## Finding the share of Br replaced by Cl that gives Cs2Mg2I3Br3 (Pm) a desired formation energy

Calculations with PBEsol in VASP 6.6.1 are used to determine the share of Br replaced by Cl at which Cs2Mg2I3Br3 (Pm) reaches a formation energy of -1.6333 eV/atom, allowing a deviation of 0.0050 eV/atom. Calculations are available only at 0, 33.3, 66.7 and 100 %, so the answer can be given only in terms of these settings.

The first run, at 100 %, gives -1.7364 eV/atom. The opening run used a setting at the limit of the range, and its value turned out to be too low. This left only one side of the range open, so the search moved on to 33.3 %, where the value was -1.6670 eV/atom. A linear estimate based on the last two runs puts the target near 1 %. Since the closest setting available is 0 %, the run is made there, with a result of -1.6346 eV/atom. This falls within the tolerance around the target of -1.6333 eV/atom, so the search closes after three runs.